Question: at which share of Sb replaced by P does the estimated Vickers hardness of Al5In2Sb6As (Cm) reach 6.05 GPa, within 0.10 GPa? Calculations with PET-MAD-S 1.6 in UPET answer it. Runs can be made only at 0, 33.3, 50, 83.3 and 100 %. Settings in between cannot be run.

Start at 50 %. Result: 4.93 GPa.

The result is below the target. To find the direction, a second run is made at 100 %. Result: 6.10 GPa.

The target was 6.05 GPa. This result is within the tolerance, so the search ends.

Interpolation between the runs puts exactly 6.05 GPa at about 97.9 %.